This search concerns InSe (P6_3/mmc). We want the biaxial strain in the (0001) plane at which its volume per atom is 29.54 Å³, within 0.05 Å³. All runs use PBE+D3(BJ) in GPAW. Only the settings -0.8, 0, +0.8 and +1.6 % can be used for the runs.

At −0.8 %, the first run gives 28.92 Å³. So far the result is too low. We use a known fact here: stretching a crystal usually gives it more volume. This points to 0 %, which gives 29.24 Å³. We draw a straight line through the last two results. It meets the target at about +0.75 %. We run at +0.8 %, the closest setting we have, and get 29.55 Å³. This is close enough to 29.54 Å³. We stop after three runs.